We asked at which pressure the lattice parameter a of MgZr2Hf (Pmm2) reaches 2.985 Å, to within 0.004 Å, and answered this with PBEsol calculations in VASP 6.6.1. The setting can take only the values 0, 2, 4, 6 and 8 GPa, and no other values were available for the calculations.

The first run, at 0 GPa, gives 3.062 Å.

Our value is too high. We know that pressure usually shortens the lattice parameters, so the next setting to try is 2 GPa, and it yields 3.041 Å.

Fitting a straight line to the last two points gives an estimate of about 7.3 GPa. The next run is at the nearest available setting, 8 GPa, and gives 2.983 Å.

With this, the target of 2.985 Å is met within the tolerance, and the search is finished after three runs.